# Step by step: reaching a chosen volume per atom in Ga2B2AsN3 (Pmm2) by changing the pressure

Using LDA in CP2K, we calculate the volume per atom of Ga2B2AsN3 (Pmm2) at several settings of the pressure, looking for the one that gives 12.335 Å³ within 0.090 Å³. Runs are available at 0, 2, 4, 6 and 8 GPa and at no other settings.

A first calculation at 0 GPa yields 13.477 Å³. It helps to recall that pressure lowers the volume per atom. With the value too high, this points us toward 4 GPa, which gives 12.302 Å³. We are now close enough to the target of 12.335 Å³, and the search is complete after two runs.